The task is to find the number of layers at which CaCl2 (R-3m) has an ionisation energy of 8.35 eV, to within 0.02 eV. The calculations use rev-vdW-DF2 in Quantum ESPRESSO. Only the following settings are available for runs: 1, 2, 3 and 5 layers.

A first calculation at 3 layers yields 8.08 eV. The value is below the target. With only one run we do not yet know the direction, so we try 2 layers and obtain 8.17 eV. Not far enough yet. The next setting along the same direction is 1 layer, and it gives 8.35 eV. That is within the tolerance, and the search is complete.

The following table gathers each run mentioned above, arranged in the order in which it was made.

| layers | ionisation energy (eV) |
|---|---|
| 3 | 8.08 |
| 2 | 8.17 |
| 1 | 8.35 |